### Solution: choosing among crystals of space group P-43m by elastic constant C11

The task is to find, among 12 crystals of space group P-43m, a crystal whose elastic constant C11 is 120 GPa to within 4 GPa. The elastic constant C11 is computed with LDA in GPAW, one crystal after another. The volume per atom of every candidate is already known from previous calculations. The values are collected here:

| candidate | volume per atom (Å³) |
|---|---|
| Cu3PSe4 | 19.63 |
| Cu3AsSe4 | 20.47 |
| In4SbP3 | 26.58 |
| AlGa3P4 | 20.08 |
| NbAg3S4 | 24.81 |
| TaSi3Ge4 | 22.04 |
| Cu3SbTe4 | 23.01 |
| InB3N4 | 7.77 |
| Si4Ge3C | 17.66 |
| Al4As3P | 21.78 |
| NbCu3S4 | 19.18 |
| Na2Zn3Te4 | 28.13 |

Among crystals of space group P-43m, a larger volume per atom has so far mostly gone with a lower elastic constant C11. This guides the choice of the next candidate. The first calculation, for NbAg3S4, gives 77 GPa. As the value falls short of the target, the next candidate is chosen with a smaller volume per atom. This is TaSi3Ge4 (22.04 Å³), which yields 107 GPa. From the last two results, a linear estimate gives a volume per atom of about 20.84 Å³. Among the crystals not yet calculated, Cu3AsSe4 is closest with 20.47 Å³. Its result is 99 GPa. The result for Cu3AsSe4 moved away from the target, against the rule of thumb. So the volume per atom is not all that counts, and we continue the search. With the value too low, the next choice is Cu3PSe4, which has a smaller volume per atom of 19.63 Å³ and gives 101 GPa. The result is below target, so NbCu3S4, with a smaller volume per atom of 19.18 Å³, is next. It gives 118 GPa. That makes it the crystal we set out to find.